Maximum zone-centre phonon frequency without LO shift of crystals with the antifluorite structure: selection of a candidate

This section searches 13 crystals with the antifluorite structure for a maximum zone-centre phonon frequency without LO shift of 406.01 cm⁻¹, with a tolerance of 8.00 cm⁻¹. The maximum zone-centre phonon frequency without LO shift of each candidate is computed in turn with UPET at the PET-OMat-S level.

Earlier calculations provide the bulk modulus for all candidates, as listed below.

```
candidate  bulk modulus (GPa)
Mg2Ge                   50.96
Ga2Pt                   92.69
In2Pt                   86.54
Fe2Ni                  121.09
Al2Pt                  132.09
Co2P                   219.61
Al2Au                   79.00
Al2Co                  117.20
In2Ni                   74.01
In2Ir                  101.22
Zn2Pt                   96.02
Al2Ru                  127.79
In2Au                   49.20
```

For crystals with the antifluorite structure, earlier results indicate that the maximum zone-centre phonon frequency without LO shift is mostly higher when the bulk modulus is higher. This rule guided the next choice.

1. The search begins with In2Au, which gives 113.66 cm⁻¹.
2. Too low a value calls for a higher bulk modulus. The next candidate, Co2P with 219.61 GPa, gives 400.60 cm⁻¹.

The result matches the target of 406.01 cm⁻¹, so this is the crystal sought. The search took two runs.